Target: an ionisation energy of 6.15 eV, within 0.07 eV, among 13 films with (11-20) faces that contain selenium. Each candidate is calculated with r2SCAN in VASP, one after the other. Earlier calculations provide the mean nearest-neighbour distance for the candidates as follows.

```
candidate          crystal structure    film  mean nearest-neighbour distance (Å)
MgCd2Te2Se(11-20)               P3m1   4.5 Å                                2.645
Mg3Se2S(11-20)                  P3m1   4.1 Å                                2.418
GeSnTeSe(11-20)                  R3m   6.3 Å                                2.642
NaInSe2(11-20)                  R-3m   7.9 Å                                2.691
ZnHgSeS(11-20)                   R3m   8.1 Å                                2.394
AlCdAsSe(11-20)                  R3m   4.1 Å                                2.428
Zn2BeSeS2(11-20)                P3m1   3.7 Å                                2.157
ZnBeCdSe3(11-20)                P3m1   7.9 Å                                2.339
Be4CdSe2S3(11-20)                R3m   5.4 Å                                2.117
SnPb2Te2Se(11-20)              P-3m1   4.4 Å                                2.887
GeSn2Te2Se(11-20)               P3m1   8.5 Å                                2.772
Tl3AsSe3(11-20)                  R3m  14.7 Å                                2.694
Zn5Te4Se(11-20)                  R3m   8.5 Å                                2.542
```

The choice of candidate follows a trend from earlier results for films with (11-20) faces that contain selenium: where the mean nearest-neighbour distance is larger, the ionisation energy is mostly lower. The first candidate is ZnHgSeS(11-20), with an ionisation energy of 5.91 eV. The result lies below the target. Next is ZnBeCdSe3(11-20), whose mean nearest-neighbour distance of 2.339 Å is smaller, and the calculation gives 6.07 eV. With the value too low, Zn2BeSeS2(11-20) follows, with a smaller mean nearest-neighbour distance of 2.157 Å. It yields 6.52 eV. The search ends without a match. Based on the results so far and the rule that guided the search, the wanted crystal should have a mean nearest-neighbour distance between 2.157 Å and 2.339 Å, but none of the untried candidates falls in this range. The closest result came from ZnBeCdSe3(11-20), with 6.07 eV.